**Finding the pressure that gives NbN (NiAs type) a chosen lattice parameter c**

For NbN (NiAs type), I searched for the pressure that gives a lattice parameter c of 5.5449 Å within 0.0040 Å, using calculations with revPBE in SIESTA 5.4.2. Only 0, 4, 8 and 12 GPa could be used as settings in my runs.

I began with a run at 0 GPa, which gave 5.5962 Å. The value so far was too high. Since pressure usually shortens the lattice parameters, I moved to 8 GPa, which gave 5.5472 Å. Since this lies within the tolerance, I took it as the final result and stopped.